Search over thickness of a film with (11-20) faces for the minimum direct gap of NaBiS2 (R-3m)

At which thickness of a film with (11-20) faces does NaBiS2 (R-3m) have a minimum direct gap of 1.81 eV? Tolerance 0.04 eV. Runs use revPBE+D3(BJ) in VASP. Structures were relaxed beforehand with a different method, r2SCAN. The available settings are 4.1, 8.1, 12.2 and 16.3 Å. Nothing in between can be run.

At 8.1 Å the value is 2.12 eV.

Over the target. A second setting is needed, 4.1 Å. Result is 2.58 eV.

Wrong direction. Next: 16.3 Å, on the other side. It gives 1.70 eV.

The target sits between 8.1 Å and 16.3 Å. So 12.2 Å next. Value: 1.82 eV.

This is within the tolerance of the target. The search ends.